Searching among crystals that contain iron for a particular mean nearest-neighbour distance

My aim was a crystal with a mean nearest-neighbour distance of 2.51 Å, within 0.03 Å, chosen from 14 crystals that contain iron. I calculated each candidate's mean nearest-neighbour distance in turn with WC in GPAW.

I started from the known mean atomic mass of each candidate:

```
candidate,structure,mean atomic mass (u)
FeRh,CsCl type,79.4
LiFeH4,Cmmm,11.1
Fe3Sn,P6_3/mmc,71.6
Fe6SiGe2,P-62m,56.5
Fe2CoGe,F-43m,60.8
FePt,CsCl type,125.5
FePt,P4/mmm,125.5
FeNi,CsCl type,57.3
Fe6SiSn,R-3m,60.2
Fe6SiGeSn,P-6,61.6
LiFeF4,Cmmm,23.1
VFe2Si,Heusler,47.7
FeCo,CsCl type,57.4
ZnFe3C,Pm-3m,49.0
```

For crystals that contain iron, earlier results show a clear tendency: a higher mean atomic mass mostly comes with a larger mean nearest-neighbour distance. I let this guide the choice. First up is VFe2Si, with a mean nearest-neighbour distance of 2.42 Å. The value is too low, so the next candidate has a higher mean atomic mass: FeCo, at 57.4 u, giving 2.43 Å. Since the value is too low, I chose Fe6SiGeSn, with a mean atomic mass of 61.6 u, which is higher. The result is 2.39 Å. With Fe6SiGeSn, the value went the wrong way despite the rule of thumb. Clearly the mean atomic mass is not the whole story, and the search continues. Falling short of the target, I turned to a crystal with a higher mean atomic mass, Fe3Sn at 71.6 u. It gives 2.51 Å. This is the crystal I was looking for, and the search ends after four runs.